Our goal is an ionisation energy of 2.9 eV, within 0.2 eV, among 12 films that contain strontium. We compute the ionisation energy of one candidate after another with PBEsol in GPAW 26.7.0.

Previous calculations supply the band gap for all candidates, which the table shows.

```
candidate         crystal structure                    film  band gap (eV)
SrH2(001)                      Pnma                  18.0 Å          2.837
SrGaSiH(11-20)                 P3m1                   4.2 Å          0.538
SrClF(11-20)               P6_3/mmc                   8.2 Å          5.298
Sr2ZrTiO6(100)                 I4/m                  11.2 Å          2.998
SrZn2P2(11-20)                P-3m1                   6.1 Å          0.788
Sr2PdO3(001)                   Immm                  12.7 Å          0.267
SrCl2(111)                 fluorite                  12.0 Å          5.246
BaSrBi(100)                    Imm2                   5.1 Å          0.202
Sr2IN(11-20)                   R-3m                   7.9 Å          1.005
SrCd2SbAs(11-20)                  –  9 Å, As at the surface          0.449
Sr2ZnWO6(010)                P2_1/c                  11.2 Å          2.247
SrCaPBr(110)                 P4/mmm                   6.1 Å          0.913
```

For films that contain strontium, earlier results link a larger band gap to a higher ionisation energy in most cases. We let this steer the search. First we calculate SrCaPBr(110), which gives an ionisation energy of 3.6 eV. Too high. A smaller band gap should help, so we try BaSrBi(100) (0.202 eV) and get 2.2 eV. A linear estimate from the last two results points to a band gap of about 0.557 eV. We take SrGaSiH(11-20), at 0.538 eV the closest remaining candidate, and obtain 3.9 eV. A straight line through the last two results puts the target at a band gap of about 0.340 eV. Of the candidates left, Sr2PdO3(001) comes nearest (0.267 eV), and it gives 2.8 eV. The result lies within the tolerance of the target, which makes this the crystal we seek.